Looking through crystals that contain silicon for a set value of maximum zone-centre phonon frequency without LO shift

We have 14 crystals that contain silicon and want the one whose maximum zone-centre phonon frequency without LO shift is 439.04 cm⁻¹, give or take 30.00 cm⁻¹. Using r2SCAN in VASP, we compute the maximum zone-centre phonon frequency without LO shift candidate by candidate.

From earlier calculations we already know the mean nearest-neighbour distance of each candidate:

```json
[
  {"candidate": "SiGe", "structure": "Ama2", "mean nearest-neighbour distance (Å)": 2.3784},
  {"candidate": "Si7Sn3", "structure": "R3m", "mean nearest-neighbour distance (Å)": 2.4478},
  {"candidate": "Cd2SiO4", "structure": "I4/mmm", "mean nearest-neighbour distance (Å)": 1.9330},
  {"candidate": "NiIrSi4", "structure": "P4/mmm", "mean nearest-neighbour distance (Å)": 2.3680},
  {"candidate": "Si5PbC6", "structure": "P31m", "mean nearest-neighbour distance (Å)": 1.9116},
  {"candidate": "SiSnSe", "structure": "P4/nmm", "mean nearest-neighbour distance (Å)": 2.7332},
  {"candidate": "Si3N4", "structure": "I-43d", "mean nearest-neighbour distance (Å)": 1.7433},
  {"candidate": "Mo3Si", "structure": "Fm-3m", "mean nearest-neighbour distance (Å)": 2.6751},
  {"candidate": "OsSi", "structure": "P2_13", "mean nearest-neighbour distance (Å)": 2.3757},
  {"candidate": "Si2GeSn", "structure": "R3m", "mean nearest-neighbour distance (Å)": 2.4520},
  {"candidate": "Si2GeC", "structure": "P-4m2", "mean nearest-neighbour distance (Å)": 2.0781},
  {"candidate": "SiSe2", "structure": "rutile", "mean nearest-neighbour distance (Å)": 2.3811},
  {"candidate": "Si9Sn", "structure": "I-4", "mean nearest-neighbour distance (Å)": 2.3772},
  {"candidate": "Si3SnO8", "structure": "Pmmm", "mean nearest-neighbour distance (Å)": 1.8004}
]
```

Among crystals that contain silicon, a larger mean nearest-neighbour distance mostly goes with a lower maximum zone-centre phonon frequency without LO shift, according to earlier results. That helps us pick the next candidate.

The first candidate, Si3N4, comes out at 944.76 cm⁻¹.

The value is too high. Going to a larger mean nearest-neighbour distance, the next candidate is SiSe2 at 2.3811 Å, giving 437.95 cm⁻¹.

This crystal meets the target, and we stop after two runs.